The search covers 12 films that contain nitrogen. The goal is a work function of 3.509 eV, within 0.080 eV. One by one, candidates get an r2SCAN+D3(BJ) calculation in the unnamed plane-wave code. The mean nearest-neighbour distance of every candidate is already known from earlier calculations. Here they are.

| candidate | crystal structure | film | mean nearest-neighbour distance (Å) |
|---|---|---|---|
| Sc4InN5(100) | C2/m | 13.8 Å | 2.126 |
| NbN(11-20) | NiAs type | 6.0 Å | 2.072 |
| WMoN2(10-10) | P-3m1 | 7.3 Å | 2.092 |
| CdCN2(10-10) | R-3m | 4.1 Å | 1.471 |
| Sr2N(11-20) | R-3m | 5.7 Å | 2.379 |
| MgMoN2(11-20) | P6_3/mmc | 5.8 Å | 1.982 |
| ScInN2(10-10) | R-3m | 5.6 Å | 2.089 |
| Sc2VN3(10-10) | P-3m1 | 10.7 Å | 2.054 |
| TiMoN(110) | I4_1md | 7.4 Å | 1.981 |
| Sc4AlGaN6(010) | C2/m | 4.6 Å | 2.093 |
| Hf4N3(100) | I4/mmm | 11.2 Å | 2.207 |
| Ti6NO2(11-20) | P-31m | 5.1 Å | 1.999 |

The choice follows a trend seen in earlier results for films that contain nitrogen. In these crystals, the work function mostly falls as the mean nearest-neighbour distance rises. A larger mean nearest-neighbour distance usually means a smaller work function.

1. The search begins with Hf4N3(100). The calculation gives 2.793 eV.
2. Too low. Sc2VN3(10-10) has a smaller mean nearest-neighbour distance, namely 2.054 Å, so it comes next. It gives 2.926 eV.
3. To bring the value up, we need a smaller mean nearest-neighbour distance. TiMoN(110) has 1.981 Å and gives 3.440 eV.

The result is within the tolerance of the target value. This crystal is the answer.